**Matching a set minimum direct gap across crystals of three elements**

The question is which of 11 crystals of three elements has a minimum direct gap of 5.4 eV, within 0.2 eV. The minimum direct gap is calculated for one candidate at a time with LDA in VASP. Relaxation of the structures was done separately, with PBE. The mean atomic mass of each candidate is already known. The table lists it.

| candidate | mean atomic mass (u) |
|---|---|
| Zr3HfSe8 (P-42m) | 90 |
| RbK3F4 (Cmmm) | 35 |
| BiSeI (Pnma) | 138 |
| AgHF2 (R-3m) | 37 |
| ZrSO (P4/nmm) | 46 |
| CsPb2Br5 (I4/mcm) | 118 |
| MgCO3 (R-3c) | 17 |
| Si7Ge8Sn (Cm) | 56 |
| SiGeO4 (Cmmm) | 27 |
| Y2SO2 (P-3m1) | 48 |
| Pb2SeS (P4/mmm) | 131 |

Earlier results for crystals of three elements show a trend. Those with a higher mean atomic mass mostly have a smaller minimum direct gap. This guides the choice of candidate.

The calculation for Y2SO2 comes first. Its minimum direct gap is 3.1 eV. The result falls short. Next comes MgCO3, with a lower mean atomic mass of 17 u. The calculation gives 5.5 eV. This crystal is the one that was looked for.